We look for the crystal among 11 crystals that contain magnesium whose Young's modulus is 164.9 GPa, within 6.0 GPa, and calculate the Young's modulus of one candidate at a time with SevenNet-0 in SevenNet 0.13.0. For each candidate, earlier calculations already provide the formation energy. The following table summarises these values.

| candidate | formation energy (eV/atom) |
|---|---|
| Mg6HgO7 (I4/mmm) | -2.28 |
| MgZnCd2Se4 (R3m) | -0.80 |
| Mg2SeS (R3m) | -1.33 |
| MgPbSe2 (R-3m) | -0.88 |
| Mg3Bi2 (Pn-3m) | -0.11 |
| MgZnSi2O6 (I222) | -2.55 |
| MgZn5Cd2S8 (P3m1) | -0.82 |
| MgCdSi2As4 (I-4) | -0.23 |
| Mg4SiSnO8 (C2/m) | -2.48 |
| Mg6GaSn (P4/mmm) | -0.10 |
| MgZn5Cd2Te8 (P3m1) | -0.53 |

Earlier results for crystals that contain magnesium show that those with a higher formation energy mostly have a lower Young's modulus, and this guides the choice of the next candidate.

A calculation for Mg2SeS, the first candidate, yields 48.1 GPa.

Too low, so we pick a crystal with a lower formation energy. The choice is Mg4SiSnO8, at -2.48 eV/atom, which gives 178.5 GPa.

The linear estimate from the two latest results points to a formation energy near -2.36 eV/atom. The closest remaining candidate is Mg6HgO7, at -2.28 eV/atom, which yields 166.6 GPa.

With this result, the search has found the crystal it looks for.